Among 11 crystals that contain tin, one with a minimum direct gap of 0.668 eV, within 0.050 eV, is sought. The minimum direct gap is calculated for one candidate at a time at the PBE+D3(BJ) level with CP2K. For each candidate, the volume per atom obtained in earlier calculations is summarised in the table below.

| candidate | volume per atom (Å³) |
|---|---|
| KLuSn2O6 (P4/mmm) | 13.3 |
| Mg5Sn2O7 (C2/m) | 12.5 |
| CdSnO2 (I4mm) | 18.9 |
| GeSn5N8 (Pm) | 16.0 |
| RbNaSn2I6 (P4/mmm) | 49.2 |
| GeSnS4 (P2/m) | 20.9 |
| SnS2 (P4_2/nmc) | 25.3 |
| LiSnNO (Pca2_1) | 13.1 |
| Si2Ge3SnN8 (Pm) | 12.3 |
| Ba3Sn2 (P4_32_12) | 39.8 |
| Sn2Se3S (P3m1) | 24.9 |

Earlier results for crystals that contain tin show that a larger volume per atom mostly goes with a smaller minimum direct gap, and this trend is used to guide the choice of candidates.

For CdSnO2, chosen as the starting candidate, the minimum direct gap is found to be 0.959 eV. A larger volume per atom is sought next because the value is too high, and Sn2Se3S, with a volume per atom of 24.9 Å³, gives 0.675 eV. The target of 0.668 eV is thus met by this crystal, and no further candidates were examined.